# Crystals that contain tin: selection by mean nearest-neighbour distance

Using MACE-MPA-0 in MACE 0.3.16, the mean nearest-neighbour distance is calculated for candidates from a set of 10 crystals that contain tin, one after another, until one reaches 2.5532 Å within 0.0500 Å.

For all candidates, the mean atomic mass is available in advance, as shown below.

| candidate | structure | mean atomic mass (u) |
|---|---|---|
| InSn | R-3m | 116.76 |
| BaSr2Sn3O9 | P4/mmm | 54.18 |
| Mg2GeSnO6 | R3 | 33.59 |
| CaCu2SnSe4 | I-42m | 75.22 |
| Ag2Au3Pd4Sn3 | P-3m1 | 132.37 |
| Na2Sn5Bi | I4/mmm | 106.06 |
| LiAg2Sn | Heusler | 85.35 |
| ZrNi2Sn | P6_3/mmc | 81.83 |
| Ge3Sn3N8 | Imm2 | 49.01 |
| AgSn8Sb | C222 | 117.93 |

For crystals that contain tin, earlier results show a general trend: where the mean atomic mass is higher, the mean nearest-neighbour distance is mostly larger. This trend guides the choice.

The first calculation is made for ZrNi2Sn and yields 2.6131 Å. This is too high, so the next candidate should have a lower mean atomic mass: CaCu2SnSe4, with 75.22 u. It gives 2.5339 Å. That result is within the tolerance, so this is the crystal that was sought.